Calculations with PBE in Quantum ESPRESSO 7.5 are used to determine the pressure at which LiTi2AlO6 (Pmm2) has a minimum direct gap of 3.165 eV, within 0.080 eV. Calculations are available only at 0, 3, 6 and 9 GPa, so the question can be answered only for these settings.

For the first run, at 9 GPa, the value obtained is 1.555 eV. Because the opening run at the extreme end of the range already produced a value below the target, the search could move in one direction only. At 3 GPa the result was 2.890 eV. Since the last step did not go far enough, the setting is moved further in the same direction, to 0 GPa, where the result is 3.214 eV. With this value inside the tolerance, no further runs are needed. By interpolation between the runs, the value of exactly 3.165 eV corresponds to about 0.45 GPa.